At which strain along [010] under uniaxial stress does the density of MgCuAg (Imma) come to 6.613 g/cm³, within 0.005 g/cm³? I answered this with calculations using PET-OMAD-S in UPET 0.3.1. Only -2, -1, 0, +1 and +2 % can be used as settings.

A first run at +1 % results in 6.636 g/cm³. The value so far is too high. Since stretching a crystal usually lowers its density, I moved to +2 %, which gave 6.613 g/cm³. The value is within the tolerance, so the search was complete after two runs.